The aim is to find, among 12 crystals of space group R-3m, a crystal whose maximum zone-centre phonon frequency without LO shift is 567 cm⁻¹ to within 10 cm⁻¹. Candidates are calculated one after another using SevenNet-0 in SevenNet.

Values of the mean nearest-neighbour distance, known from earlier calculations, are listed for all candidates below.

| candidate | mean nearest-neighbour distance (Å) |
|---|---|
| Hf4C3O | 2.2552 |
| Hf3V2N5 | 2.1746 |
| HfVO4 | 2.0867 |
| Co3RuSi8 | 2.3227 |
| SrZrN2 | 2.3851 |
| Ca2IN | 2.7175 |
| AlAg | 2.7702 |
| YbPbTe2 | 3.2112 |
| MgHgS2 | 2.4067 |
| Na2Hf3Cl8 | 2.6272 |
| GaSbN2 | 2.2543 |
| LiSbF4 | 2.1732 |

In earlier results for crystals of space group R-3m, the mean nearest-neighbour distance and the maximum zone-centre phonon frequency without LO shift mostly move in opposite directions, so that a larger mean nearest-neighbour distance tends to accompany a lower maximum zone-centre phonon frequency without LO shift. This informs the choice of candidate.

Calculation begins with AlAg, which gives 265 cm⁻¹.

The last value being too low, Hf3V2N5 follows, with a smaller mean nearest-neighbour distance of 2.1746 Å. It returns 564 cm⁻¹.

This is the crystal that was sought, and the search ends here.